Finding a crystal with a given band gap among crystals that contain tellurium

We search 11 crystals that contain tellurium for one with a band gap of 1.46 eV, within 0.09 eV. One candidate at a time is calculated with HSE06 in VASP 6.6.1. All structures had first been relaxed with PBE. The properties were then calculated with another method. Below, the candidates are listed together with their mean atomic mass, which is known beforehand.

| candidate | structure | mean atomic mass (u) |
|---|---|---|
| MgZnTe2 | Cmmm | 86.2 |
| Cd5HgTe3S3 | Pm | 103.5 |
| La2TeO2 | I4/mmm | 87.5 |
| Rb2Pd3Te4 | Fddd | 111.2 |
| Zn2Pb2TeS3 | P3m1 | 96.1 |
| CdHg2Te3 | P3m1 | 149.4 |
| Hg5Te4S | R3m | 154.5 |
| Na2Te | P6_3/mmc | 57.9 |
| Na2Li2TeSe3 | P3m1 | 53.0 |
| Zn2TeSe | Cm | 84.3 |
| ZnCd2Te3 | I-4m2 | 112.2 |

Earlier results for crystals that contain tellurium show that those with a higher mean atomic mass mostly have a smaller band gap. This rule guides the choice of the next candidate. The first candidate is Zn2TeSe. Its band gap comes out as 1.82 eV. The value exceeds the target, so a crystal with a higher mean atomic mass comes next. For Zn2Pb2TeS3, with 96.1 u, the result is 1.43 eV. The result lies within the tolerance around the target, which makes this crystal the answer to the search.